# Searching films that contain indium for a given minimum direct gap

The search covers 12 films that contain indium. Goal: a minimum direct gap of 1.83 eV, within 0.05 eV. Each candidate is run separately with r2SCAN in VASP.

Candidates and their mean nearest-neighbour distance, from earlier calculations:

<table>
<tr><th>candidate</th><th>crystal structure</th><th>film</th><th>mean nearest-neighbour distance (Å)</th></tr>
<tr><td>GaInAs2(100)</td><td>Pmn2_1</td><td>4.1 Å</td><td>2.447</td></tr>
<tr><td>Ga3In2As4P(11-20)</td><td>R3m</td><td>8.2 Å</td><td>2.446</td></tr>
<tr><td>GaIn3Te2Se2(100)</td><td>C2</td><td>12.2 Å</td><td>2.672</td></tr>
<tr><td>Al2GaIn2P5(11-20)</td><td>R3m</td><td>4.0 Å</td><td>2.329</td></tr>
<tr><td>YScInN3(010)</td><td>Imm2</td><td>9.5 Å</td><td>2.276</td></tr>
<tr><td>InAlN2(001)</td><td>–</td><td>8 Å, In at the surface</td><td>2.020</td></tr>
<tr><td>AlInSbP(11-20)</td><td>R3m</td><td>10.7 Å</td><td>2.469</td></tr>
<tr><td>YSc2InN4(100)</td><td>I4/mmm</td><td>11.6 Å</td><td>2.261</td></tr>
<tr><td>InSb(110)</td><td>zinc blende</td><td>6.9 Å</td><td>2.835</td></tr>
<tr><td>GaIn2Sb3(010)</td><td>Imm2</td><td>6.8 Å</td><td>2.748</td></tr>
<tr><td>ScIn2N3(100)</td><td>Cmc2_1</td><td>16.0 Å</td><td>2.105</td></tr>
<tr><td>InAgSe2(110)</td><td>I-42d</td><td>10.7 Å</td><td>2.576</td></tr>
</table>

In earlier results on films that contain indium, mean nearest-neighbour distances and minimum direct gaps mostly move in opposite directions: a larger mean nearest-neighbour distance, a smaller minimum direct gap. That guides the choice. A first run on ScIn2N3(100) returns a minimum direct gap of 1.68 eV. The last result is below the target, so the search moves to a smaller mean nearest-neighbour distance. InAlN2(001), with 2.020 Å, gives 1.83 eV. That matches 1.83 eV within the tolerance, so this is the crystal.